Target: a band gap of 2.397 eV, within 0.100 eV. The candidates are 11 crystals that contain yttrium. Their band gap is calculated one by one with PW91 in GPAW. The geometries were not relaxed in these runs. They had been relaxed with PBEsol before.

Each candidate's mean atomic mass is given in the following table.

| candidate | mean atomic mass (u) |
|---|---|
| Y3Sb2P (Immm) | 90 |
| YMnAl (P4/nmm) | 57 |
| LaYSc2O6 (P4/mmm) | 41 |
| LaYAl2O6 (P4/mmm) | 38 |
| YSb (rock salt) | 105 |
| Y2CuAgCl8 (P-4) | 53 |
| YGa2InN4 (P3m1) | 50 |
| YAlO3 (R-3c) | 33 |
| YAlSe3 (P6_3/mmc) | 71 |
| Y2MgGeSb (Pmc2_1) | 79 |
| YScTa2Ga4As4 (C222) | 90 |

The candidates are crystals that contain yttrium. For such crystals that contain yttrium, earlier results link a higher mean atomic mass with a smaller band gap in most cases. The choice relies on this link.

First candidate: YGa2InN4. The calculation gives 0.820 eV. That is too low. The next candidate has a lower mean atomic mass. It is YAlO3, with a mean atomic mass of 33 u. It gives 5.125 eV. Drawn straight through the last two results, the line meets the target near 44 u in mean atomic mass. LaYSc2O6 comes nearest of the rest, at 41 u. The value is 2.608 eV. After three runs, the search stops. The wanted crystal should have a mean atomic mass from 41 u to 50 u. That follows from the results and the rule used so far. No candidate left to try lies in this interval. The closest result is that of LaYSc2O6, with 2.608 eV.